I searched 9 crystals that contain zinc for one with a minimum direct gap of 0.393 eV, allowing 0.050 eV either way. The minimum direct gap of each candidate came from a separate PBEsol calculation in Quantum ESPRESSO. The table below gives the mean atomic mass of each candidate, which was known in advance.

```
candidate          mean atomic mass (u)
MgZn5O6 (P3m1)                     37.3
Zn4HgTe5 (R3m)                    110.0
MgZnCd2Te4 (P3m1)                 103.1
ScZn2Al3O8 (Cm)                    27.5
MgZn3Cd2O6 (Cm)                    45.1
KZnSb (P6_3mc)                     75.4
TiZnO3 (I4/mcm)                    32.2
ZnS (NiAs type)                    48.7
Zn4SeS3 (Pm)                       54.6
```

Among crystals that contain zinc, a higher mean atomic mass has mostly gone with a smaller minimum direct gap in earlier results. I used that to guide the choice.

1. Starting with MgZn5O6, the calculated minimum direct gap is 0.964 eV.
2. The value is too high. Going to a higher mean atomic mass leads to Zn4SeS3 at 54.6 u, which gives 1.748 eV.
3. The rule of thumb did not hold for Zn4SeS3, whose value moved away from the target. The mean atomic mass is only part of the picture, and the search goes on. With the value above the target, the search moved to Zn4HgTe5, a crystal with a higher mean atomic mass (110.0 u), which gives 0.419 eV.

This is close enough to the target of 0.393 eV, so the search ends here, after three runs.